Among 12 crystals that contain phosphorus, we look for a density of 6.483 g/cm³, allowing 0.100 g/cm³. Candidates are calculated one after another with MACE-MPA-0 in MACE.

We list the known mean atomic mass for each candidate here.

| candidate | structure | mean atomic mass (u) |
|---|---|---|
| ScP2 | P6/mmm | 36 |
| ZnSiP2 | P3m1 | 39 |
| ZnGeAsP | P3m1 | 61 |
| BaGeP2O8 | C2/m | 33 |
| Al2PCl | Pmn2_1 | 30 |
| Ga3InSbAs2P | Pm | 78 |
| B6As3P2N | P3m1 | 30 |
| Ga4As3P | Pc | 67 |
| Li3PO4 | Pmn2_1 | 14 |
| Al2Ga4Sb3P3 | Cm | 66 |
| Hg2Ge2Sb3P | C2 | 118 |
| LiCu2P2 | I4/mmm | 39 |

In earlier results for crystals that contain phosphorus, candidates with a higher mean atomic mass were mostly those with a higher density. This informs which one we try next.

The first result, for Al2Ga4Sb3P3, is 4.365 g/cm³.

The result is below the target. Next is Hg2Ge2Sb3P, with a higher mean atomic mass of 118 u, giving 6.539 g/cm³.

With this result the crystal meets the target of 6.483 g/cm³, and we stop after two runs.